Here the aim is to find, among 15 crystals of four elements, one with a minimum direct gap of 0.8 eV, within 0.1 eV. The calculations use rVV10 in Quantum ESPRESSO 7.5 and cover one candidate at a time. Before these calculations, the structures were relaxed with r2SCAN.

The mean atomic mass is already known for all candidates. It is given in the table below.

\begin{tabular}{lrr}
\hline
candidate & structure & mean atomic mass (u) \\
\hline
Ba2TaBiO6 & R-3 & 76.1 \\
Na2SrGeS4 & I-42m & 41.8 \\
CaLi2SiO4 & I-42m & 18.3 \\
ZnGaNO & Pmc2\_1 & 41.3 \\
Sr2ScNbO6 & I4/m & 40.9 \\
Mg3Zn3Te5Se & P3m1 & 82.2 \\
AlGaIn2N4 & Pm & 47.8 \\
Ga4SbAsP2 & I-42m & 67.2 \\
ZrTiSn2O6 & Pmm2 & 47.3 \\
Mg3Zn2CdO6 & Pm & 34.3 \\
Al4SbAsP2 & I-42m & 45.8 \\
AlGaB2N4 & Cm & 21.8 \\
ZnAlNO & Pmc2\_1 & 30.6 \\
YGaIn2N4 & Pm & 55.5 \\
ScGaIn2N4 & Pm & 50.0 \\
\hline
\end{tabular}

For crystals of four elements, a higher mean atomic mass mostly goes with a smaller minimum direct gap. The search uses this as a guide.

1. First, ZnGaNO is calculated. The result is 1.1 eV.
2. This is too high. So the next candidate should have a higher mean atomic mass. It is Al4SbAsP2, with a mean atomic mass of 45.8 u. It gives 1.1 eV.
3. Since this is too high, ScGaIn2N4 is chosen next. Its mean atomic mass, 50.0 u, is higher. It gives 0.9 eV.

This crystal is the one sought. The search took three runs.